**Candidates among films with (11-20) faces for a wanted surface energy**

Here is how I searched 13 films with (11-20) faces for a surface energy of 0.391 J/m², within 0.070 J/m². The runs used r2SCAN in VASP 6.6.1, one candidate at a time.

Here is the mean nearest-neighbour distance of each candidate from earlier calculations.

| candidate | crystal structure | film | mean nearest-neighbour distance (Å) |
|---|---|---|---|
| NiAg(11-20) | WC type | 8.1 Å | 2.48 |
| CdZnS2(11-20) | P3m1 | 7.9 Å | 2.34 |
| Ga2AsP(11-20) | R3m | 3.9 Å | 2.32 |
| NbN(11-20) | WC type | 7.3 Å | 2.14 |
| Ba2N(11-20) | R-3m | 3.9 Å | 2.50 |
| BaMgC2O6(11-20) | R-3m | 5.0 Å | 1.49 |
| MgZnCd3Te5(11-20) | R3m | 9.0 Å | 2.73 |
| Ge4SnTe4Se(11-20) | R3m | 8.4 Å | 2.73 |
| Cu2AsCl(11-20) | P3m1 | 6.6 Å | 2.30 |
| TaSiC2(11-20) | R3m | 6.4 Å | 1.88 |
| B5Sb2AsP2(11-20) | R3m | 6.9 Å | 2.01 |
| InSb(11-20) | wurtzite | 9.4 Å | 2.82 |
| CrCuS2(11-20) | R3m | 6.9 Å | 2.25 |

Among films with (11-20) faces, a larger mean nearest-neighbour distance mostly goes with a lower surface energy. That guides the choice here.

B5Sb2AsP2(11-20) came first, with a result of 1.236 J/m². That is too high, so I picked a crystal with a larger mean nearest-neighbour distance: CdZnS2(11-20), at 2.34 Å. It gave 0.383 J/m². That matches 0.391 J/m² within the tolerance. This is the one. It took two runs.